Target: a volume per atom of 11.21 Å³ within 0.50 Å³, among 11 crystals that contain nitrogen. Each candidate is calculated in turn with PBE+D4 in VASP. Candidates and their known mean atomic mass:

| candidate | mean atomic mass (u) |
|---|---|
| Al5InN6 (P-3m1) | 27.81 |
| Sr2HN (R-3m) | 47.56 |
| Ba2BeN2 (I4/mmm) | 62.34 |
| Li3N (P6_3/mmc) | 8.71 |
| Si3N4 (Fd-3m) | 20.04 |
| BN (wurtzite) | 12.41 |
| Ag6Br3N (Fm-3m) | 90.09 |
| GaAl3N4 (P-4m2) | 25.84 |
| AlGa2N3 (P3m1) | 34.74 |
| AlN (zinc blende) | 20.49 |
| Ba2CaN2 (I4/mmm) | 68.55 |

Previous results for crystals that contain nitrogen mostly pair a higher mean atomic mass with a larger volume per atom, and candidates are chosen accordingly. For Ag6Br3N, the first candidate, volume per atom is 21.84 Å³. The value is above the target, so the next candidate has a lower mean atomic mass. This is Ba2BeN2 (62.34 u), which gives 20.11 Å³. Above the target, so a lower mean atomic mass is tried next. Al5InN6, at 27.81 u, gives 8.94 Å³. The last two results, joined linearly, point to a mean atomic mass of about 34.83 u. Of those left, AlGa2N3 is closest (34.74 u). Result 11.07 Å³. Close enough to 11.21 Å³, so this is the crystal sought.